## Targeting a given effective electron mass within crystals that contain calcium

Which of 10 crystals that contain calcium reaches an effective electron mass of 0.428 mₑ, to within 0.009 mₑ? Candidates are calculated in turn with PBEsol in GPAW 26.7.0.

Earlier calculations provide the band gap of all candidates, as summarized below.

| candidate | band gap (eV) |
|---|---|
| CaMg2Se3 (P-3m1) | 2.26 |
| K2Ca2BrCl5 (Cmmm) | 4.45 |
| BaCaO2 (P-6m2) | 2.54 |
| Ca6SnO8 (Fm-3m) | 3.28 |
| BaCa2F6 (P-3m1) | 6.67 |
| BaCaWMoO8 (I-4) | 3.71 |
| CaMg2Bi2 (P-3m1) | 0.58 |
| CaCN2 (R-3m) | 3.53 |
| CaBe2P2 (P-3m1) | 0.64 |
| Ca2MgP2O8 (R-3m) | 4.86 |

Earlier results show a trend among crystals that contain calcium: the band gap and the effective electron mass mostly rise together, so a larger band gap points to a larger effective electron mass. The candidates are chosen accordingly.

The search opens with Ca2MgP2O8, at 0.459 mₑ. The value is too high, which points to a smaller band gap. The next candidate, BaCaWMoO8 at 3.71 eV, gives 2.265 mₑ. Against the rule of thumb, the value for BaCaWMoO8 is further from the target than before. The band gap is therefore not all that counts, and further candidates follow. The next candidate, CaMg2Bi2, has a smaller band gap of 0.58 eV, chosen because the last result was too high. Its result is 0.045 mₑ. A linear estimate from the last two results places the target near a band gap of 1.12 eV. The closest remaining candidate is CaBe2P2 (0.64 eV), which yields 0.422 mₑ. This is the crystal sought, and the search ends.